# Effective hole mass across a set of crystals that contain tin

Among 8 crystals that contain tin, a crystal with an effective hole mass within 0.1 mₑ of 2.2 mₑ is sought. Each candidate is calculated in turn with optB86b-vdW, using VASP 6.6.1. All calculations start from structures relaxed with PBEsol. The band gap of each candidate, known from earlier calculations, is listed below.

```
candidate    structure  band gap (eV)
SnC             P6_3mc          0.898
Ba2GeSnF12        C2/m          5.356
SiSn3O8           Pmm2          1.362
Tl2SnPbIBr5       Pmmm          0.561
Mg2GeSnN4           Pc          1.848
Mg2SnS3           Immm          0.956
Sn3O4         P4_2/mbc          1.438
Sn9Pb3O16         C222          0.305
```

The choice is guided by earlier results for crystals that contain tin, in which a larger band gap mostly coincides with a larger effective hole mass.

1. The first candidate is Tl2SnPbIBr5, with an effective hole mass of 0.1 mₑ.
2. The result falls short of the target. The next candidate therefore has a larger band gap: Ba2GeSnF12 (5.356 eV), which gives 3.1 mₑ.
3. This lies above the target. With its smaller band gap of 1.848 eV, Mg2GeSnN4 is calculated next and gives 0.5 mₑ.

After three runs, the search was closed without finding the sought crystal. The results indicate that a match requires band gap from 1.848 eV to 5.356 eV. None of the candidates not yet computed lies within these bounds. The best result was 3.1 mₑ, obtained for Ba2GeSnF12.